Calculations with HSE06 in VASP were used to determine the biaxial strain in the (001) plane at which the minimum direct gap of Al3In2As4P (Imm2) reaches 1.77 eV, within 0.01 eV. All calculations were performed on structures previously relaxed with PBEsol. No settings other than 0, +1, +2 and +3 % were considered in the calculations.

The search is started at 0 %, where 1.93 eV is obtained. A value that was too high was obtained in the first run, which used one of the two extreme settings. The remaining candidates all lay on one side, and +1 % was taken next. The result was 1.90 eV.

The last step went the right way but not far enough, so +2 %, further on, is taken next. It gives 1.86 eV. Continuing in the same direction, a run at +3 % is made, as the last step fell short. It yields 1.77 eV. The target 1.77 eV is thereby reached within the tolerance, and no further runs were made.